Finding a target formation energy among crystals of space group R-3m

Which of 10 crystals of space group R-3m has a formation energy of 0.272 eV/atom, within 0.060 eV/atom? The formation energy was calculated with MACE-MPA-0 in MACE, one candidate at a time. Previous calculations already provide the mean nearest-neighbour distance for all candidates. They are collected in the table.

| candidate | mean nearest-neighbour distance (Å) |
|---|---|
| Al2Ga2CoAu | 2.425 |
| Zn2PBr | 2.601 |
| Zr7Co6 | 2.654 |
| YAuO2 | 2.104 |
| VMnN2 | 2.017 |
| Zr5As3C2 | 2.529 |
| FeAu | 2.763 |
| Ir4SiGe | 2.449 |
| Al3Cu4 | 2.589 |
| Ti3Nb2N5 | 2.129 |

Earlier results for crystals of space group R-3m show that those with a larger mean nearest-neighbour distance mostly have a higher formation energy. This guides the choice of the next candidate.

Starting with YAuO2, the calculated formation energy is −2.357 eV/atom. The result lies below the target. We therefore moved to a larger mean nearest-neighbour distance and tried Zr7Co6 (2.654 Å), which gives −0.224 eV/atom. Since the value is too low, the next candidate should have a larger mean nearest-neighbour distance. That is FeAu, at 2.763 Å, and it yields 0.256 eV/atom. So this is the crystal we were after, and no further candidates need checking.